Our target is a lattice thermal conductivity at 300 K of 14 W/(m K), with a tolerance of 3 W/(m K). The candidates are 12 crystals of space group P-4m2. We compute their lattice thermal conductivities at 300 K one by one with PET-MAD-S 1.6 in UPET.

The mean atomic mass of each candidate is already known. It is listed below.

```
candidate,mean atomic mass (u)
AlInP2,51
Zn4Te3Se,90
Cd2SeS,84
GaAlP2,40
Cd4Te3Se,114
Mg4Te3Se,70
GeSiC2,31
MgHgSe2,96
Al2GaInP4,45
GaBAs2,58
ScAlN2,25
Ga4AsP3,56
```

For crystals of space group P-4m2, earlier results link the mean atomic mass to the lattice thermal conductivity at 300 K. A higher mean atomic mass mostly comes with a lower lattice thermal conductivity at 300 K. The search follows this trend.

Step 1: calculate AlInP2. The result is 34 W/(m K). The result exceeds the target. The next candidate should have a higher mean atomic mass. We take GaBAs2, whose mean atomic mass is 58 u, and obtain 64 W/(m K). The rule of thumb fails for GaBAs2. Its result lies further from the target. The mean atomic mass is only a rough guide, and we continue. We are above the target. We therefore move to a higher mean atomic mass. The candidate Cd2SeS has 84 u and gives 9 W/(m K). We are below the target. We therefore move to a lower mean atomic mass. The candidate Mg4Te3Se has 70 u and gives 12 W/(m K). This is within the tolerance. So this crystal is the one we were looking for.